### Looking for the right density among crystals of space group I4/m

Out of 15 crystals of space group I4/m, which one comes to a density of 20.2 g/cm³, within 0.5 g/cm³? We check the candidates one after another with PBE in the unnamed plane-wave code. The table below gives the mean atomic mass, which is known for all candidates:

| candidate | mean atomic mass (u) |
|---|---|
| IrRu4 | 119.3 |
| Hf4Si | 148.4 |
| CuSn4 | 107.7 |
| In4Ru | 112.1 |
| La2NbO5 | 56.3 |
| Ta4In | 167.7 |
| Y5F | 77.3 |
| Ti4Mo | 57.5 |
| W4Mo | 166.3 |
| SiF5 | 20.5 |
| RhIr4 | 174.4 |
| HfS4 | 61.3 |
| Ta4Ge | 159.3 |
| AlRu4 | 86.3 |
| Al4Cu | 34.3 |

Earlier results for crystals of space group I4/m offer a useful guide: those with a higher mean atomic mass mostly have a higher density as well.

CuSn4 goes first, and its density comes out at 7.3 g/cm³. The result is below the target, so we turn to a crystal with a higher mean atomic mass, namely RhIr4 (174.4 u), which gives 20.1 g/cm³. This is the crystal we were looking for.